## The biaxial strain in the plane normal to [001] required for a prescribed pressure in SnS2 (CdI2 type)

For SnS2 (CdI2 type), I determine with r2SCAN+rVV10 calculations in the unnamed plane-wave code the biaxial strain in the plane normal to [001] at which the pressure comes to -2.0 GPa within 0.4 GPa. Only the settings -4.1, -3.86, -3.59, -2, -1.95, +1.08, +2.3 and +4.81 % could be computed, so the answer has to be chosen from among them.

A first calculation at -3.86 % results in 4.9 GPa. At this point my result was too high. It is known that stretching a crystal lowers the pressure in it, so the next setting I chose was -3.59 %, and it yielded 4.5 GPa.

The last two runs, joined by a straight line, put the target at roughly +0.797 %. At +1.08 %, the nearest available setting, I find -1.1 GPa. Drawing a straight line through the two most recent results, I place the target at about +1.831 %. The calculation at +2.3 %, the closest setting available, yields -2.2 GPa. This is close enough to -2.0 GPa to meet the tolerance, and I stopped there.